# Determination of the share of Mg replaced by Zn that sets the volume per atom of MgCN2 (R-3m)

Question: at which share of Mg replaced by Zn does the volume per atom of MgCN2 (R-3m) reach 10.848 Å³, within 0.007 Å³? Calculations with HSE06 in the unnamed code are used to answer it. The available settings are restricted to 0, 25, 50, 75 and 100 %.

A first calculation at 50 % gives 10.834 Å³.

This is below the target. One run does not show which direction raises the value, so a second run is made at 25 %. It gives 10.871 Å³.

The search stops here without success. 10.848 Å³ falls between the results for 25 % and 50 %, which are adjacent settings, and neither comes within the tolerance. The nearest value, 10.834 Å³, belongs to 50 %. Interpolating linearly gives about 41 % for the target.